# Finding a suitable lattice thermal conductivity at 300 K among crystals of space group Imm2

The question addressed here is which of 9 crystals of space group Imm2 reaches a lattice thermal conductivity at 300 K of 27.39 W/(m K), allowing a deviation of 1.00 W/(m K). Candidates were calculated singly with PBEsol in the unnamed code.

The following table lists the Debye temperature of each candidate, taken from earlier calculations.

| candidate | elastic Debye temperature (K) |
|---|---|
| GaIn4Sb2P3 | 253.1 |
| Ga2In3As5 | 268.4 |
| Al5Sb3As2 | 313.8 |
| Ga2In3N5 | 445.8 |
| CuSi2P3 | 523.2 |
| Al5As4P | 403.6 |
| In5SbAs4 | 227.5 |
| Cu2GeTe3 | 219.5 |
| GaIn4As2P3 | 285.4 |

Among crystals of space group Imm2, a higher Debye temperature has in earlier results mostly gone together with a higher lattice thermal conductivity at 300 K, and the search makes use of this.

The value obtained for GaIn4Sb2P3, the starting candidate, is 8.00 W/(m K).

As the result falls short of the target, the search moves to a higher Debye temperature. The next candidate, Al5As4P (403.6 K), yields 40.35 W/(m K).

Linear estimate from the last two points: target at a Debye temperature of about 343.3 K. Closest remaining candidate: Al5Sb3As2, at 313.8 K. Result: 27.19 W/(m K).

Since the value is within the tolerance, this crystal is identified as the one sought, and no further candidates need to be examined.